# Candidates from crystals that contain tin for a given effective electron mass

Question: which of 12 crystals that contain tin has an effective electron mass of 0.29 mₑ, within 0.02 mₑ? The effective electron mass is calculated for one candidate at a time, with PBEsol in VASP. From previous calculations, the band gap of each candidate is listed below.

\begin{tabular}{lrr}
\hline
candidate & structure & band gap (eV) \\
\hline
BaZr2SnO6 & Amm2 & 3.05 \\
HfSi2SnO8 & Pm & 2.30 \\
Hf2GeSnO8 & Cmmm & 1.93 \\
ZrSi2GeSn2N8 & Pm & 1.35 \\
Mg3HfSn2O9 & P4/mmm & 0.74 \\
Ti2Si3SnO12 & P1 & 3.65 \\
La2MgSnO6 & P4/mmm & 2.99 \\
K8SnPbI12 & P2/m & 2.53 \\
CdSnTe2 & R3m & 0.47 \\
HfSn5N8 & I-4 & 0.36 \\
Sr3HfSn2O9 & Cmmm & 2.57 \\
Al2SnO5 & Cmcm & 3.23 \\
\hline
\end{tabular}

Guide for the choice: in earlier results for crystals that contain tin, band gap and effective electron mass mostly rise together.

Run 1 is BaZr2SnO6. Result: 0.66 mₑ. To bring the value down, ZrSi2GeSn2N8 is chosen (band gap 1.35 eV, smaller). Result: 0.29 mₑ. Match found. The search ends with this crystal.